**SiC (zinc blende): matching a target band gap by adjusting the thickness of a hydrogen-capped film with (110) faces**

The question here is at which thickness of a hydrogen-capped film with (110) faces the band gap of SiC (zinc blende) reaches 2.475 eV, within 0.030 eV. We answer it with PBE calculations in Quantum ESPRESSO 7.5. Runs can be done at 4.6, 6.2, 7.7 and 9.3 Å, but not at any setting in between or beyond.

The search begins at 4.6 Å, with a result of 2.721 eV.
Starting at one end of the range gave a value above what we want. From here the search can only go one way, so we try 7.7 Å. The result is 2.082 eV.
With the target somewhere between the results at 4.6 Å and 7.7 Å, the next choice is 6.2 Å. That gives 2.461 eV.
That meets the target of 2.475 eV. The search is complete after three runs.